# Screening crystals of two elements for a given maximum atomic spin moment

Search over 12 crystals of two elements for a maximum atomic spin moment of 1.791 μB, within 0.100 μB. Method: PBE. Program: CP2K. One candidate per run. Geometries were not relaxed here. They were taken from a relaxation with PBEsol. Earlier calculations give the density of states near the Fermi level of each candidate:

```
candidate    structure  DOS within 0.2 eV of the Fermi level (states/eV per atom)
VSi3             Pm-3n                                                      0.522
FeSe         NiAs type                                                      1.005
Ni2Cu           I4/mmm                                                      1.341
Fe3Ge       Cu3Au type                                                      0.687
Mn3Ga           I4/mmm                                                      0.723
MnN           wurtzite                                                      0.787
LuFe2      cubic Laves                                                      0.880
Ti3Sn            Fm-3m                                                      0.866
TiCo3       Cu3Au type                                                      1.046
NiAg          I4_1/amd                                                      1.202
FePd              C2/m                                                      0.650
MoO2          I4_1/amd                                                      1.184
```

For crystals of two elements, earlier results indicate that the maximum atomic spin moment is mostly smaller where the density of states near the Fermi level is higher. The search uses this to decide which candidate to try.

The first candidate is Mn3Ga. Its maximum atomic spin moment is 3.169 μB. The result is above the target. TiCo3 has a higher density of states near the Fermi level (1.046 states/eV per atom) and is tried next. It gives 1.058 μB. A linear estimate from the last two results gives a density of states near the Fermi level of about 0.934 states/eV per atom. The nearest candidate left is LuFe2 (0.880 states/eV per atom). Result: 1.849 μB. That matches 1.791 μB. Search done after three runs.